**Tuning the density of Mo2Te3Se (P3m1) through the pressure**

Which pressure brings the density of Mo2Te3Se (P3m1) to 8.12 g/cm³, give or take 0.03 g/cm³? Runs with rev-vdW-DF2 in VASP 6.6.1 settle it. The available runs cover 0, 1, 2 and 4 GPa and nothing in between.

We start at 0 GPa and obtain 7.52 g/cm³. So far the result is too low, and pressure raises the density. That points the search toward 2 GPa, where the value becomes 7.86 g/cm³. A linear estimate based on the last two runs lands at about 3.5 GPa, so the next run uses 4 GPa, the nearest available setting. It gives 8.11 g/cm³. With the target reached within the tolerance, no further runs are needed. In total the search took three runs.